Biaxial strain in the (001) plane and the volume per atom of ZrTi3Si8 (C222)

Calculations with PBE in VASP are used to locate the biaxial strain in the (001) plane at which the volume per atom of ZrTi3Si8 (C222) equals 15.20 Å³ to within 0.02 Å³. Runs are available only at 0, +0.5, +1 and +1.5 %.

Run 1 at +1 %: 15.07 Å³.

The last result is too low. Given that stretching a crystal usually gives it more volume, the search continues with +1.5 %. The result there is 15.19 Å³. This is within the tolerance, and the search ends.